Question: which of 11 crystals of four elements has a minimum optical phonon frequency of 115 cm⁻¹, within 3 cm⁻¹? The minimum optical phonon frequency is calculated with PBEsol in SIESTA, one candidate at a time. Earlier calculations give the following values of the bulk modulus for the candidates.

```
candidate	structure	bulk modulus (GPa)
InCuSeS	P3m1	62
Sc2AlGaO6	P-6m2	197
ZnCdSeO	I2_12_12_1	83
CaZn2SbAs	P3m1	58
Al3CuP2Se2	P-4m2	78
YScInN3	I4mm	174
AlGaSbP	Pmm2	65
LiInPtSn	F-43m	98
Bi4PClO4	C2/m	68
TiNb2MoN4	P3m1	334
LaCoSeO2	Pmm2	112
```

In earlier results for crystals of four elements, bulk modulus and minimum optical phonon frequency mostly rise together, with a higher bulk modulus corresponding to a higher minimum optical phonon frequency. Candidates are chosen accordingly.

Starting with TiNb2MoN4 gives 140 cm⁻¹. The result is too high. Sc2AlGaO6, with a lower bulk modulus of 197 GPa, follows and gives 123 cm⁻¹. From the last two results, a linear estimate places the target at a bulk modulus of about 133 GPa. The candidate nearest to this is LaCoSeO2, with a bulk modulus of 112 GPa. It gives 114 cm⁻¹. With a deviation from 115 cm⁻¹ inside the tolerance, this crystal is the one sought.